**Screening crystals of four elements for a chosen mean nearest-neighbour distance**

In this section I try to find which of 11 crystals of four elements has a mean nearest-neighbour distance of 1.877 Å to within 0.020 Å, calculating the mean nearest-neighbour distance of one candidate after another with vdW-DF3-opt1 in Quantum ESPRESSO.

Each candidate is listed below together with its mean atomic mass, which was known in advance.

| candidate | mean atomic mass (u) |
|---|---|
| Y2TaN3O (Immm) | 60 |
| GaB2SbP2 (P3m1) | 46 |
| Zn2InCuS4 (I-42m) | 55 |
| Zr2TeSeS2 (P2/m) | 76 |
| TaNb2Al7Ni2 (Cm) | 56 |
| Ga2TeSeS (Cc) | 76 |
| GaInAsP (Pmc2_1) | 73 |
| Ba3ZrSn2O9 (P-3m1) | 59 |
| LiAgB2Te4 (I-4) | 81 |
| InCd2CuS4 (I-42m) | 66 |
| ZnAlNO (Pmc2_1) | 31 |

Earlier results for crystals of four elements show that those with a higher mean atomic mass mostly also have a larger mean nearest-neighbour distance, and this trend was used to guide the choice of candidates.

The search begins with GaInAsP, for which the calculation gives 2.435 Å. As this is too high, a crystal with a lower mean atomic mass was needed, so ZnAlNO (mean atomic mass of 31 u) came next and gave 1.870 Å. Since this result lies within the tolerance, this crystal is the one being looked for, and the search was complete after two runs.